The aim is to find the strain along [010] under uniaxial stress for which WMo3 (Cmmm) has a volume per atom of 15.30 Å³, to within 0.01 Å³. Calculations with PBEsol, carried out in VASP, serve this purpose. Calculations can be performed only at the following settings: -4.5, -3, -1.5 and 0 %.

The search begins at 0 %, where the result is 15.46 Å³.

The result so far is too high. The relation that stretching a crystal usually gives it more volume determines the side on which the search continues, and the calculation at -1.5 % yields 15.38 Å³.

A straight line fitted to the last two values meets the target at approximately -3.0 %. The run at -3 %, the setting closest to this estimate, returns 15.30 Å³.

With this result the target of 15.30 Å³ is met within the tolerance, and the search is complete.

The runs described above are listed in the following table in the order in which they were carried out.

| strain (%) | volume per atom (Å³) |
|---|---|
| 0 | 15.46 |
| -1.5 | 15.38 |
| -3 | 15.30 |